We want to know the strain along [001] under uniaxial stress at which ScPt3 (Cu3Au type) has a density of 16.86 g/cm³, to within 0.01 g/cm³. The runs below were done with PBEsol in the unnamed plane-wave code. Keep in mind that runs exist for 0, +1.5, +3 and +4.5 % only.

We start at 0 %, which gives 16.95 g/cm³. We know that stretching a crystal usually lowers its density. With the value too high, the next run uses +3 % and gives 16.77 g/cm³.

From a linear estimate based on the last two runs, the target should lie at about +1.5 %. Running at +1.5 %, the closest available setting, gives 16.86 g/cm³. With this result the target of 16.86 g/cm³ is met, and the search ends.